### Al2NiCuRu2 (P4mm): determination of the pressure required for a specified lattice parameter a

The aim is to establish, by r2SCAN calculations in VASP 6.6.1, the pressure at which the lattice parameter a of Al2NiCuRu2 (P4mm) equals 2.9359 Å to within 0.0040 Å. Calculations can only be run at the following settings: 0, 5, 10 and 20 GPa.

We began at 0 GPa, which gives 2.9586 Å. It is known that pressure usually shortens the lattice parameters. As the present value is too high, the next run uses 10 GPa, which returns 2.9134 Å. A straight line through the last two runs suggests 5.0 GPa. The nearest setting that can be used is 5 GPa, giving 2.9349 Å. The value falls within tolerance, which concludes the search after three runs.